Runs with PBE in SIESTA are used to pin down the pressure at which the mean nearest-neighbour distance of TaNbO4 (Cmmm) equals 2.022 Å, to within 0.002 Å. For reference, the available settings are 0, 2.5, 5 and 10 GPa, and no others.

Starting at 10 GPa, the result is 2.001 Å. 2.5 GPa was chosen next because pressure usually brings the atoms closer together and the last value was too low. It comes out at 2.023 Å. This meets the target of 2.022 Å to within the tolerance, and the search ends. An interpolation between the runs suggests that 2.022 Å itself would come at roughly 2.84 GPa.